For LiF (rock salt), we search for the pressure that yields a minimum direct gap of 10.83 eV within 0.09 eV, running LDA calculations in ABINIT. Only the settings 0, 5, 10 and 20 GPa enter the calculations, so the answer must come from among them.

At 5 GPa, the first calculation yields 10.29 eV. The value lies below the target. One run alone does not reveal the direction, so we try 20 GPa next and obtain 11.59 eV.

Drawing a straight line through the two latest results puts the target near 11.2 GPa. At 10 GPa, the closest setting on offer, the result is 10.77 eV. This is within the tolerance of the target value, so the search ends.